# Finding the pressure that gives GaB3As2N2 (Pmm2) the wanted volume per atom

Using LDA in CP2K 2026.2, we search for the pressure that gives GaB3As2N2 (Pmm2) a volume per atom of 12.7 Å³, within 0.1 Å³. Calculations were possible only at 0, 2, 4 and 8 GPa.

At 4 GPa, the first calculation gives 12.3 Å³.

The value so far is too low. Since pressure lowers the volume per atom, the next setting should lie on the side that corrects this, so we try 2 GPa, which gives 12.7 Å³.

The result is within the tolerance, so the search is complete after two runs in total.